At which biaxial strain in the (001) plane does the density of ZnCu2SnSe3S (Cm) reach 5.432 g/cm³, within 0.005 g/cm³? Calculations with PBEsol in GPAW 26.7.0 are used to find out. Runs can be performed at 0, +1, +2 and +3 % and at no other settings.

The search begins at +1 %, which gives 5.469 g/cm³.

The current result is too high, and stretching a crystal usually lowers its density. This points to +2 % as the next setting. The run there gives 5.435 g/cm³. This is within the tolerance, and the search ends.